A crystal with a maximum zone-centre phonon frequency without LO shift of 792 cm⁻¹, within 20 cm⁻¹, was sought among 10 crystals of three elements. The maximum zone-centre phonon frequency without LO shift was calculated for one candidate after another with PET-MAD-S 1.6 in UPET.

Known values of the mean atomic mass for all candidates are listed below.

| candidate | mean atomic mass (u) |
|---|---|
| Cs2NF (Imm2) | 74.7 |
| Sc5Al3N8 (P3m1) | 26.1 |
| MgAg4Sb2 (R-3m) | 99.9 |
| HfTiN2 (P-6m2) | 63.6 |
| Zn6Te5Se (Cm) | 92.4 |
| YAl4N5 (R-3m) | 26.7 |
| CaZn2Si2 (Imm2) | 45.4 |
| Ga3P2N (P3m1) | 47.5 |
| Ta2HgMo (Heusler) | 164.6 |
| LaNbO4 (I4_1/a) | 49.3 |

For crystals of three elements, a higher mean atomic mass has been found in earlier results to go mostly with a lower maximum zone-centre phonon frequency without LO shift. The choice was guided by this. The search was started with Zn6Te5Se, which gave 200 cm⁻¹. To bring the result up, YAl4N5 was taken next, as its mean atomic mass of 26.7 u is lower. It gave 804 cm⁻¹. The tolerance is met, so this is the crystal that was being looked for.